# Searching crystals of three elements for a target minimum direct gap

The question is which of 10 crystals of three elements has a minimum direct gap of 1.29 eV, within 0.06 eV. We calculate the minimum direct gap one candidate at a time with PBE in VASP 6.6.1. The table gives the mean atomic mass of each candidate, which is known in advance.

| candidate | structure | mean atomic mass (u) |
|---|---|---|
| Sr4As2O | I4/mmm | 73.8 |
| GaAl3N4 | R-3m | 25.8 |
| Al5GaP6 | P31m | 32.5 |
| Zn4CdTe5 | I-4m2 | 101.2 |
| SiGe3O8 | C2/m | 31.2 |
| Mg2CdO3 | P3m1 | 34.8 |
| ScGaO3 | I4/mcm | 32.5 |
| PbTiO3 | Amm2 | 60.6 |
| InAlN2 | P4/nmm | 42.5 |
| ScBiO3 | I4/mcm | 60.4 |

Earlier work on crystals of three elements gives a useful rule of thumb: higher mean atomic mass, mostly smaller minimum direct gap. That is what steers the next pick.

First up is Zn4CdTe5, with a minimum direct gap of 0.91 eV. Below target, so on to Sr4As2O, where the mean atomic mass is lower (73.8 u). It gives 1.24 eV. The search is done, since this crystal is the match. Total: two runs.